# Dependence of the density of AlAgTe2 (I-42d) on biaxial strain in the (100) plane

The biaxial strain in the (100) plane at which the density of AlAgTe2 (I-42d) reaches 5.491 g/cm³, within 0.010 g/cm³, is sought by calculations with PBEsol in GPAW. The available settings are limited to -3, -1.5, 0, +1.5 and +3 %.

The search is started at 0 %, where 5.436 g/cm³ is obtained. The value obtained so far is too low. Since stretching a crystal usually lowers its density, -3 % was run next, and 5.563 g/cm³ was obtained.

A straight line through the last two runs reaches the target at about -1.3 %. The nearest available setting, -1.5 %, gives 5.497 g/cm³. The tolerance is met, and the search is concluded after three runs.

A complete list of the runs, in the order in which they were carried out, is given below.

| strain (%) | density (g/cm³) |
|---|---|
| 0 | 5.436 |
| -3 | 5.563 |
| -1.5 | 5.497 |